## Solving for biaxial strain in the (001) plane: the volume per atom of YSc2InN4 (Pmm2)

For YSc2InN4 (Pmm2), we search for the biaxial strain in the (001) plane at which the volume per atom equals 12.46 Å³ within 0.04 Å³. All runs use PET-OMAD-S in UPET. The set of possible settings consists of -2, -1, 0, +1 and +2 % and nothing in between.

The first run, at 0 %, gives 12.30 Å³. We know that stretching a crystal usually gives it more volume. With the current value too low, this points to +2 %, which yields 12.67 Å³. A linear estimate puts the target at about +0.9 %. The closest available setting is +1 %, which yields 12.48 Å³. The run at +1 % gives 12.48 Å³ and meets the target.